Locating, among crystals of space group P4/mmm that contain fluorine, a crystal of given minimum direct gap

The question here is which of 10 crystals of space group P4/mmm that contain fluorine has a minimum direct gap of 4.1 eV, to within 0.1 eV. I calculated the minimum direct gap of the candidates one after another with r2SCAN+D3(BJ), using VASP.

Earlier calculations provide the formation energy for each of the candidates. These values are collected in the table below.

| candidate | formation energy (eV/atom) |
|---|---|
| Rb2CdCl2F2 | −2.364 |
| Li2MgHgF6 | −2.503 |
| K2CdI2F2 | −2.135 |
| Cs2CdCl2F2 | −2.362 |
| Li2MgZnF6 | −2.984 |
| Na4SrTe2F2 | −1.824 |
| Li2MgCdF6 | −2.812 |
| K2CdCl2F2 | −2.351 |
| Na2CdCl2F2 | −2.131 |
| K2CdBr2F2 | −2.278 |

Within crystals of space group P4/mmm that contain fluorine, earlier calculations show that the minimum direct gap mostly moves against the formation energy, such that a higher formation energy means a smaller minimum direct gap. The search followed this trend.

My first calculation was for Li2MgZnF6, giving 6.3 eV. Since the result is above the target, the next candidate was Li2MgHgF6, with a higher formation energy of −2.503 eV/atom. This gave 4.3 eV. A linear estimate from the last two results places the target near a formation energy of −2.455 eV/atom. The nearest remaining candidate is Rb2CdCl2F2, with −2.364 eV/atom, which gave 4.7 eV. The result for Rb2CdCl2F2 moved away from the target, contrary to the rule of thumb, so the formation energy is evidently not all that matters. I continued the search nonetheless. With the result too high, I selected K2CdBr2F2, which has a higher formation energy of −2.278 eV/atom. It yielded 4.1 eV. This agrees with 4.1 eV within the tolerance, so no further candidates needed to be examined.